Among 10 crystals of space group P4/nmm, one with an isotopically pure lattice thermal conductivity at 300 K of 2.62 W/(m K), within 0.06 W/(m K), was to be found. Candidates were calculated one at a time with PET-OMat-S in UPET.

Below, each candidate is given with its mean atomic mass, which was known in advance.

| candidate | mean atomic mass (u) |
|---|---|
| KLiS | 26.0 |
| CaClF | 31.5 |
| KLiSe | 41.7 |
| KLiTe | 57.9 |
| NaMgAs | 40.7 |
| NaMgP | 26.1 |
| KNaTe | 63.2 |
| NaZnP | 39.8 |
| LiBeP | 15.6 |
| RbLiSe | 57.1 |

Earlier results for crystals of space group P4/nmm show that those with a higher mean atomic mass mostly have a lower isotopically pure lattice thermal conductivity at 300 K, and this was used to guide the choice of candidates.

The search was started with CaClF, which gave 2.49 W/(m K). To bring the result up, NaMgP was taken next, as its mean atomic mass of 26.1 u is lower. It gave 2.08 W/(m K). The result for NaMgP moved away from the target, against the rule of thumb, so the mean atomic mass is not all that counts. The search was continued. To bring the result up, KLiS was taken next, as its mean atomic mass of 26.0 u is lower. It gave 2.60 W/(m K). This lies within the tolerance, and the search was stopped after three runs, with this crystal as the result.